This search looks for the biaxial strain in the (0001) plane at which the mean nearest-neighbour distance of Ga2In2Se3S (P3m1) comes to 2.533 Å, within 0.002 Å. Each run uses PBE+D3(BJ) in GPAW. Only the values -3, -2, -1 and 0 % can be sampled in the calculations.

The first run, at 0 %, gives 2.536 Å. The value is too high at this point. We moved to -1 %, since stretching a crystal usually moves its atoms apart. The new value is 2.528 Å. The results for -1 % and 0 % lie on either side of the target of 2.533 Å. These settings are neighbours. Neither is within the tolerance, so no setting fits. The nearest result is 2.536 Å, from 0 %. Between the two, a straight line reaches the target at about -0.4 %.